**Search for a target formation energy among crystals that contain niobium**

This section searches 12 crystals that contain niobium for a crystal with a formation energy of -0.65 eV/atom, allowing a deviation of 0.10 eV/atom. Calculations with PBEsol in the unnamed code are carried out for one candidate after another.

The table below lists the volume per atom of each candidate, taken from earlier calculations.

```json
[
  {"candidate": "NaLiNb4O10", "structure": "C2/m", "volume per atom (Å³)": 12.072},
  {"candidate": "TiNb2CN2", "structure": "Pm", "volume per atom (Å³)": 11.105},
  {"candidate": "LiNb2AgO6", "structure": "R3", "volume per atom (Å³)": 11.467},
  {"candidate": "TaNbGe", "structure": "P3m1", "volume per atom (Å³)": 17.748},
  {"candidate": "Nb3C2", "structure": "P-3m1", "volume per atom (Å³)": 12.782},
  {"candidate": "NbAlMo2", "structure": "P4/mmm", "volume per atom (Å³)": 15.779},
  {"candidate": "Ba3Sr2Ta2Nb2O15", "structure": "P3m1", "volume per atom (Å³)": 13.720},
  {"candidate": "HfTi3Nb2N6", "structure": "P3m1", "volume per atom (Å³)": 10.069},
  {"candidate": "Nb3Sb", "structure": "Pm-3n", "volume per atom (Å³)": 17.951},
  {"candidate": "TaNb", "structure": "Cmmm", "volume per atom (Å³)": 17.617},
  {"candidate": "Hf3NbN4", "structure": "Pmmm", "volume per atom (Å³)": 11.191},
  {"candidate": "Ti2NbRu3", "structure": "P4/mmm", "volume per atom (Å³)": 14.551}
]
```

Earlier results for crystals that contain niobium show that those with a larger volume per atom mostly have a higher formation energy. This guides the choice of candidates.

The search begins with TiNb2CN2, and the calculation gives -0.98 eV/atom. This is too low, so the next candidate should have a larger volume per atom: NaLiNb4O10, with 12.072 Å³. It gives -2.53 eV/atom. Contrary to the rule of thumb, NaLiNb4O10 gives a value further from the target. This shows that the volume per atom does not decide the outcome alone, and the search goes on. Since the result is below the target, a crystal with a larger volume per atom is chosen next. This is TaNb, whose volume per atom is 17.617 Å³, and its result is 0.00 eV/atom. A straight line through the last two results places the target at a volume per atom of about 16.192 Å³. Of the remaining candidates, NbAlMo2 comes nearest, with 15.779 Å³, and it gives -0.05 eV/atom. This is too high, so the next candidate should have a smaller volume per atom: Ti2NbRu3, with 14.551 Å³. It gives -0.57 eV/atom. Since this result is within the tolerance of the target value, the search among the candidates is complete.